**Search among crystals of space group Pm-3m for a set longitudinal speed of sound**

Using UPET 0.3.1 with PET-OMat-S, candidates among 9 crystals of space group Pm-3m are calculated one by one until one has a longitudinal speed of sound of 5.530 km/s, within 0.100 km/s.

The table below gives the mean nearest-neighbour distance of the candidates as found in earlier calculations.

```json
[
  {"candidate": "SrB6", "mean nearest-neighbour distance (Å)": 1.90},
  {"candidate": "Mg3ZnSe4", "mean nearest-neighbour distance (Å)": 2.74},
  {"candidate": "Ca3GeAs", "mean nearest-neighbour distance (Å)": 2.98},
  {"candidate": "Zr4CN3", "mean nearest-neighbour distance (Å)": 2.31},
  {"candidate": "Ca3GeP", "mean nearest-neighbour distance (Å)": 2.92},
  {"candidate": "Ca3GeN", "mean nearest-neighbour distance (Å)": 2.61},
  {"candidate": "Ni3RuSi8", "mean nearest-neighbour distance (Å)": 2.37},
  {"candidate": "VGaCo2", "mean nearest-neighbour distance (Å)": 2.49},
  {"candidate": "Y4P3N", "mean nearest-neighbour distance (Å)": 2.76}
]
```

Choice of candidate uses a trend from earlier results: among crystals of space group Pm-3m, those with a larger mean nearest-neighbour distance mostly have a lower longitudinal speed of sound.

The first calculation, for Ni3RuSi8, gives 6.484 km/s. The result is above target. Next comes Ca3GeN, whose mean nearest-neighbour distance is larger at 2.61 Å, and it gives 5.795 km/s. Linear estimate: target at a mean nearest-neighbour distance near 2.70 Å. Of the remaining candidates, Mg3ZnSe4 at 2.74 Å comes closest. Result: 4.902 km/s. After three runs, still no crystal found. Target: 5.530 km/s. Going by the results and the search rule, the mean nearest-neighbour distance of the wanted crystal should lie between 2.61 Å and 2.74 Å. None of the remaining candidates lies there. The nearest result was that of Ca3GeN, 5.795 km/s.